**Search for the thickness of a film with (10-10) faces at which BeS (wurtzite) reaches a target minimum direct gap**

For BeS (wurtzite), the thickness of a film with (10-10) faces is varied until the minimum direct gap is 4.361 eV within 0.005 eV. All runs use BLYP in VASP. Before these calculations, each structure was relaxed with r2SCAN. The settings open to calculation are 8.9, 11.8, 14.8 and 17.7 Å, and no others.

A first run at 17.7 Å yields 4.320 eV. Because the first run, at the end of the range, already came out too low, the search moves to the remaining side and continues with 11.8 Å: 4.364 eV. This is within the tolerance. The search is complete after two runs.